The aim is to find the pressure that gives Ba2ZrRuO6 (P4/mmm) a lattice parameter c of 8.260 Å, within 0.005 Å. This is worked out with a series of calculations using PET-OMat-S in UPET 0.3.1. Results can be obtained for 0, 1.5, 3, 4.5 and 6 GPa and nothing in between.

To begin with, a run at 0 GPa gives 8.288 Å. With the current value too high, we can use a simple physical fact. Pressure usually shortens the lattice parameters. Following this, the search moves to 1.5 GPa and obtains 8.262 Å. That is close enough, and the search ends.